# Selecting from crystals that contain phosphorus by their densities

Among 13 crystals that contain phosphorus, the task is to identify a crystal whose density equals 6.854 g/cm³ within 0.100 g/cm³. Each candidate in turn is calculated with r2SCAN+rVV10 in VASP.

The following table gives the mean atomic mass of each candidate, which is known beforehand.

| candidate | structure | mean atomic mass (u) |
|---|---|---|
| Ga2SbP | P-4m2 | 73.05 |
| In2AsP | P-4m2 | 83.88 |
| HfPI | P3m1 | 112.12 |
| In2B3PN4 | R3m | 34.91 |
| CaMn2AsP | P3m1 | 51.17 |
| AlGa2SbP2 | P3m1 | 58.36 |
| GaBP2 | P-4m2 | 35.62 |
| BP | P-6m2 | 20.89 |
| GaP | zinc blende | 50.35 |
| VMoP2F2 | P-6m2 | 41.14 |
| Ga2AsP | Pmn2_1 | 61.34 |
| GaB5PN5 | P3m1 | 18.73 |
| Al3B5P2N6 | P3m1 | 17.56 |

Earlier results suggest a useful rule for crystals that contain phosphorus: where the mean atomic mass is higher, the density is mostly higher as well. The search followed this rule in choosing candidates.

1. As a starting point, Ga2AsP is calculated, giving a density of 4.788 g/cm³.
2. Since the result lies below the target, the next candidate should have a higher mean atomic mass. This is In2AsP, with 83.88 u, and its calculation gives 5.199 g/cm³.
3. The value falls short of the target, and the search therefore moves to a higher mean atomic mass. For HfPI, with a mean atomic mass of 112.12 u, the result is 6.799 g/cm³.

This crystal is therefore the one that was sought, found after three runs.